With PET-MAD-S 1.6 in UPET 0.3.1, the surface energy of 10 films with (001) faces that contain molybdenum is calculated in turn to find one within 0.06 J/m² of 3.40 J/m². Earlier calculations supply the following values of mean nearest-neighbour distance:

| candidate | crystal structure | film | mean nearest-neighbour distance (Å) |
|---|---|---|---|
| WMoC(001) | P2_1/c | 12.1 Å | 2.0767 |
| W3Mo4(001) | C2/m | 15.7 Å | 2.6529 |
| Ta2Mo5(001) | I4/mmm | 11.1 Å | 2.7003 |
| Ti2MoSi6(001) | C222 | 19.4 Å | 2.5354 |
| Mo(001) | bcc | 7.9 Å | 2.6445 |
| TiMo2Si6(001) | C222 | 19.4 Å | 2.5116 |
| Mo2C(001) | Pbcn | 7.8 Å | 2.0714 |
| MoSi2(001) | I4/mmm | 3.9 Å | 2.4935 |
| CaMoO4(001) | I4_1/a | 11.3 Å | 1.8747 |
| TiMo(001) | P2_1/m | 10.1 Å | 2.5646 |

The choice is guided by earlier results for films with (001) faces that contain molybdenum: where the mean nearest-neighbour distance is larger, the surface energy is mostly higher as well.

For TiMo2Si6(001), the first candidate, the surface energy is 2.01 J/m². That is too low, so a crystal with a larger mean nearest-neighbour distance comes next: Ta2Mo5(001), with 2.7003 Å. It gives 3.65 J/m². A linear estimate from the last two results points to a mean nearest-neighbour distance of about 2.6715 Å. The nearest remaining candidate is W3Mo4(001), at 2.6529 Å, which gives 3.36 J/m². This is the crystal that was looked for, and the search ends.